Among 11 nitrogen-doped crystals, which one reaches a gap between filled and empty levels of 1.526 eV, to within 0.070 eV? Candidates are calculated one by one with r2SCAN in the unnamed plane-wave code. Below, the candidates are listed with their change in volume per atom, taken from earlier calculations.

| candidate | crystal structure | defect | change in volume (%) |
|---|---|---|---|
| Sc2O3 | R-3c | N-doped, cell of 40 atoms | 0.610 |
| Al2Ga2GeO8 | C2/m | N-doped, cell of 26 atoms | 0.931 |
| Ga3InP4 | Amm2 | N-doped, cell of 32 atoms | −3.129 |
| HgS | zinc blende | N-doped, cell of 32 atoms | −2.887 |
| HfSi5C6 | Pm | N-doped, cell of 24 atoms | −0.878 |
| Cd2AgCCl | P4mm | N-doped, cell of 40 atoms | 0.443 |
| HfO2 | Pbca | N-doped, cell of 48 atoms | 0.322 |
| WMoO6 | P4cc | N-doped, cell of 32 atoms | 0.399 |
| Sr2TaGaO6 | I4/m | N-doped, cell of 30 atoms | 0.788 |
| RbCOF3 | P2_1/c | N-doped, cell of 24 atoms | 1.465 |
| Li3AsO4 | Pmn2_1 | N-doped, cell of 32 atoms | 0.983 |

The choice is guided by earlier results for nitrogen-doped crystals. In these, crystals with a larger change in volume per atom mostly also have a larger gap between filled and empty levels.

First candidate: N-doped WMoO6, with a gap between filled and empty levels of 0.000 eV. Too low, so I pick N-doped RbCOF3, whose change in volume per atom is larger at 1.465 %. Its result is 1.673 eV. A linear estimate from the last two results gives a change in volume per atom of about 1.371 %. The closest remaining candidate is N-doped Li3AsO4 (0.983 %). Its result is 1.509 eV. This is the crystal that was looked for, so the search ends here.